PET-OMat-S calculations in UPET 0.3.1 are used to find the pressure at which the volume per atom of KNaNiF4 (I4mm) equals 13.71 Å³ to within 0.10 Å³. Runs are available at 0, 2.5, 5 and 7.5 GPa and at no other settings.

The first run, at 0 GPa, gives 14.53 Å³. The value obtained so far is too high. Since pressure lowers the volume per atom, the next run uses 5 GPa, which gives 13.41 Å³. Fitting a straight line through the last two runs, we expect the target near 3.7 GPa. The closest setting available is 2.5 GPa, and there the result is 13.91 Å³. No setting reaches the target of 13.71 Å³. It lies between the results for the neighbouring settings 2.5 GPa and 5 GPa, but neither is within the tolerance. The closest is 2.5 GPa, with 13.91 Å³. A straight line between the two results would reach the target at about 3.5 GPa.

The table below lists every run described above, in the order in which it was made.

| pressure (GPa) | volume per atom (Å³) |
|---|---|
| 0 | 14.53 |
| 5 | 13.41 |
| 2.5 | 13.91 |